Searching crystals that contain hafnium for a target elastic constant C11

Among 11 crystals that contain hafnium, the crystal with an elastic constant C11 of 199.4 GPa, within 10.0 GPa, was searched for by calculating candidates individually with PET-OMAD-S in UPET. The formation energy of each candidate, as obtained in earlier calculations, appears in the table below.

\begin{tabular}{lr}
\hline
candidate & formation energy (eV/atom) \\
\hline
Hf3Ge (Pm-3n) & -0.297 \\
Hf3Ge3N8 (R3) & -0.778 \\
HfC (zinc blende) & -0.244 \\
ZrHf3N4 (Pm-3m) & -1.946 \\
HfSiSe (P4/nmm) & -1.087 \\
HfTi2CN2 (P3m1) & -1.631 \\
HfAlPd2 (Heusler) & -0.833 \\
HfP (rock salt) & -1.321 \\
Hf4Ta2CN5 (P-3m1) & -1.536 \\
Hf4TiTa5Si6 (P3) & -0.712 \\
ZrHf (R-3m) & 0.045 \\
\hline
\end{tabular}

The selection relied on a trend seen in earlier results for crystals that contain hafnium, in which a higher formation energy usually accompanies a lower elastic constant C11.

ZrHf3N4 was calculated first, with an elastic constant C11 of 575.9 GPa. The result lies above the target. The next candidate, Hf3Ge, has a higher formation energy (−0.297 eV/atom) and gave 218.8 GPa. Fitting a straight line to the last two results suggests a formation energy of roughly −0.207 eV/atom. HfC, at −0.244 eV/atom, is the closest of the candidates left and gave 196.1 GPa. As the value lies within the tolerance, this is the crystal sought, found after three runs.